The task is to find a crystal with an effective electron mass of 0.12 mₑ among 8 crystals that contain selenium. A result within 0.01 mₑ counts. We run PBE+D3(BJ) in GPAW 26.7.0, one candidate at a time.

From earlier calculations, we have the following values of minimum direct gap.

```
candidate   structure  minimum direct gap (eV)
W2Mo2Se3S5         Pm                    1.248
Ga2CdSe4          I-4                    1.401
Sb4Se3SI4          Pm                    1.391
BiAsTeSe2         R3m                    0.408
MoTeSe         P6_3mc                    1.293
GaInSeS        P6_3mc                    0.595
In4TeSe2S          Pm                    0.363
WSeS           P6_3mc                    1.721
```

In earlier results for crystals that contain selenium, minimum direct gap and effective electron mass mostly rise together. So we pick candidates by their minimum direct gap.

Our first calculation is for Ga2CdSe4. It gives 0.14 mₑ.

Above the target, so the next candidate should have a smaller minimum direct gap. Sb4Se3SI4, at 1.391 eV, gives 0.32 mₑ.

The value for Sb4Se3SI4 went the wrong way. A rule of thumb is only a tendency. Clearly the minimum direct gap is not the whole story. We keep searching. Since the value exceeds the target, the next candidate should have a smaller minimum direct gap. This is GaInSeS, at 0.595 eV, which yields 0.12 mₑ.

So this is the crystal that matches the target of 0.12 mₑ. The search ends.